At which pressure does the lattice parameter c of CoNiRuSi6 (Imm2) come to 11.55 Å, within 0.01 Å? Calculations with MACE-MPA-0 in MACE answer this. The accessible settings are limited to 0, 3, 6 and 9 GPa.

The first run, at 0 GPa, gives 11.80 Å. Status: too high. Because pressure usually shortens the lattice parameters, the search moves to 6 GPa, which yields 11.63 Å. Drawing a straight line through the last two points puts the target near 8.8 GPa. The run at 9 GPa, the closest available setting, gives 11.55 Å. The target of 11.55 Å is met within tolerance, and the search stops here.